The task is to find the share of Ta replaced by Nb that gives TaN (WC type) a lattice parameter a of 2.926 Å. The result may differ from the target by 0.001 Å. Each run uses PET-OMAD-S in UPET 0.3.1. Calculations are available only at 0, 33.3, 66.7 and 100 %.

The first setting tried is 33.3 %. The calculation gives 2.931 Å. The value so far is too high. The direction of change is not yet known. A run at 100 % is made to find it. It gives 2.935 Å. That step led away from the target. The next setting, 0 %, lies on the other side. It yields 2.926 Å. This is within the tolerance of the target. The search stops here.